A target density of 7.097 g/cm³ for Ta2Si4C5 (R-3m), within 0.009 g/cm³, is approached by varying the pressure, with each run computed using rVV10 in the unnamed code. Runs could be performed at 0, 1.5, 3 and 4.5 GPa only.

The search is started at 4.5 GPa, where 7.161 g/cm³ is obtained.

Because pressure raises the density and the current value was too high, 3 GPa was chosen for the next run, giving 7.103 g/cm³.

This satisfies the target of 7.097 g/cm³: at 3 GPa, a value of 7.103 g/cm³ is obtained after two runs.